### AlSb (zinc blende): the strain along [110] under uniaxial stress needed for a wanted mean nearest-neighbour distance

Using PBEsol in SIESTA, I look for the strain along [110] under uniaxial stress at which AlSb (zinc blende) reaches a mean nearest-neighbour distance of 2.6769 Å, within 0.0005 Å. I can run calculations only at the following settings: -1.5, -0.75, 0, +0.75 and +1.5 %.

Starting at 0 %, I get 2.6791 Å. The value so far is too high. Since stretching a crystal usually moves its atoms apart, I moved to -0.75 %, which gives 2.6770 Å. This result lies within the tolerance of the target, and I stop after two runs.